### Adjusting the share of Si replaced by In to set the lattice parameter c of Si5Ge7 (Cm)

The question was at which share of Si replaced by In the lattice parameter c of Si5Ge7 (Cm) would reach 9.55 Å, within 0.01 Å. Calculations with SevenNet-0 in SevenNet 0.13.0 were used to answer it. No settings other than 0, 6.67, 10 and 20 % could be used for the runs.

At 20 %, the first calculation yielded 9.76 Å.

The first run used the extreme setting at one end of the available range, and its value was already too high. Only settings on one side of it could therefore bring the value down, and the next run used 6.67 %, which gave 9.55 Å. With this value inside the tolerance, the search was complete after two runs.